This search targets a change in volume per atom of 2.45 % (within 0.20 %) among 14 point defects in crystals that contain oxygen. I calculate candidates one by one with PET-OMat-S+D3(BJ) in UPET 0.3.1. The distance to the site's neighbours of each candidate is known from earlier calculations and is listed in the table below.

```json
[
  {"candidate": "TaNbAl2O8", "crystal structure": "Cm", "defect": "6.25% P", "mean distance to neighbours (Å)": 2.3932},
  {"candidate": "BaTiO3", "crystal structure": "Pmm2", "defect": "25% Nb, −1% biaxial strain in the (100) plane", "mean distance to neighbours (Å)": 2.0160},
  {"candidate": "MnO2", "crystal structure": "P4_2nm", "defect": "Cl-doped, cell of 36 atoms", "mean distance to neighbours (Å)": 2.2095},
  {"candidate": "SnPb3O6", "crystal structure": "R-3", "defect": "8.33% In", "mean distance to neighbours (Å)": 2.1945},
  {"candidate": "Mg2SiO4", "crystal structure": "P-3m1", "defect": "25% Na", "mean distance to neighbours (Å)": 2.2647},
  {"candidate": "BaO", "crystal structure": "NiAs type", "defect": "As-doped, cell of 48 atoms", "mean distance to neighbours (Å)": 3.0544},
  {"candidate": "ZrO2", "crystal structure": "Pca2_1", "defect": "25% Cd", "mean distance to neighbours (Å)": 2.3442},
  {"candidate": "HfSiO4", "crystal structure": "I4_1/amd", "defect": "Ir-doped, cell of 48 atoms", "mean distance to neighbours (Å)": 1.8724},
  {"candidate": "Al3GaO6", "crystal structure": "R3", "defect": "8.33% Si", "mean distance to neighbours (Å)": 1.8290},
  {"candidate": "ZnCoO3", "crystal structure": "R-3", "defect": "Ni-doped, cell of 40 atoms", "mean distance to neighbours (Å)": 2.0026},
  {"candidate": "Ca2Nb2O7", "crystal structure": "Fd-3m", "defect": "Na-doped, cell of 44 atoms", "mean distance to neighbours (Å)": 2.3912},
  {"candidate": "LiTa2AgO6", "crystal structure": "R3", "defect": "Mo-doped, cell of 40 atoms", "mean distance to neighbours (Å)": 1.9902},
  {"candidate": "Zn4GeSnO8", "crystal structure": "F-43m", "defect": "Al-doped, cell of 28 atoms", "mean distance to neighbours (Å)": 1.9570},
  {"candidate": "Zn2GeSnO6", "crystal structure": "R3", "defect": "Ga-doped, cell of 40 atoms", "mean distance to neighbours (Å)": 1.9385}
]
```

Among point defects in crystals that contain oxygen, a larger distance to the site's neighbours has mostly gone with a larger change in volume per atom in earlier results, and I rely on this to choose among the candidates.

For the first candidate, Ir-doped HfSiO4, the calculation gives 2.00 %.

Too low. A crystal with a larger distance to the site's neighbours comes next, namely Ga-doped Zn2GeSnO6 at 1.9385 Å, which gives -0.67 %.

With Ga-doped Zn2GeSnO6, the value moved away from the target. Evidently the distance to the site's neighbours is not the only factor at play. Since the value is too low, the next candidate should have a larger distance to the site's neighbours. I take TaNbAl2O8 with 6.25% P (2.3932 Å), which yields 2.48 %.

The value agrees with 2.45 % within the tolerance, so this crystal is the answer to the search.